Here 9 crystals that contain selenium are screened for a band gap of 0.592 eV, within 0.040 eV. The band gap of each candidate is computed separately with PBE+D3 in CP2K. Structural relaxation preceded these calculations and was done with PBE+D3(BJ). The candidates and their known mean atomic masses are listed below.

```
candidate           mean atomic mass (u)
Ga8Te3Se3S2 (Cm)                    77.6
Ga2SeS (Cm)                         62.6
GaTlTeSe (P-3m1)                   120.2
CuBiSe2 (Pmmn)                     107.6
InSe (C2/m)                         96.9
Bi2Sb2Te2Se3S (Pm)                 118.6
In2TeSe (Cm)                       109.1
Ga2SeS (R3m)                        62.6
Ga2Sb4Te3Se6 (Cm)                   98.9
```

Among crystals that contain selenium, a higher mean atomic mass mostly goes with a smaller band gap, as earlier results show. The search uses this to choose the next candidate.

1. The first candidate is Ga2SeS (Cm). Its band gap comes out as 1.118 eV.
2. Since the result lies above the target, a crystal with a higher mean atomic mass is taken next: InSe, at 96.9 u, which gives 0.571 eV.

This value is within the tolerance. The search thus ends after two runs with this crystal.